Problem: at which pressure does the lattice parameter a of LiInCuS3 (Imm2) reach 3.42 Å, within 0.01 Å? We answer this with PBE calculations in GPAW 26.7.0. Calculations are available only at the following settings: 0, 1.5, 3, 4.5 and 6 GPa.

At 0 GPa, the first result is 3.60 Å.

The value so far is too high. Because pressure usually shortens the lattice parameters, the next setting should lie on the side this indicates, so we try 1.5 GPa. It gives 3.55 Å.

Next, a straight line through the two latest points suggests about 5.4 GPa. The nearest available choice, 6 GPa, yields 3.42 Å.

We have reached the target of 3.42 Å within the tolerance, so we stop.